Calculations with PBEsol in the unnamed plane-wave code are used to determine the pressure at which LiAl (Fd-3m) attains a volume per atom of 14.162 Å³, to within 0.200 Å³. The search is confined to the settings 0, 5, 10, 15 and 20 GPa, since these are the only ones at which a run can be made.

We begin at 10 GPa, where the calculation gives 13.577 Å³. It is known that pressure lowers the volume per atom. With the current value too low, this fixes the side on which the search must continue, and the run with 0 GPa returned 15.775 Å³. On a linear estimate based on the last two runs the target lies at roughly 7.3 GPa. Of the settings available, 5 GPa comes closest, and there the result is 14.487 Å³. With 5 GPa and 10 GPa adjacent among the available settings and their results lying on opposite sides of 14.162 Å³, no setting remains that could satisfy the tolerance. The nearest result, 14.487 Å³, comes from 5 GPa. A linear estimate between the two suggests that the target would be met at about 6.8 GPa.

The table below summarises the full sequence of runs just described, from the first to the last.

| pressure (GPa) | volume per atom (Å³) |
|---|---|
| 10 | 13.577 |
| 0 | 15.775 |
| 5 | 14.487 |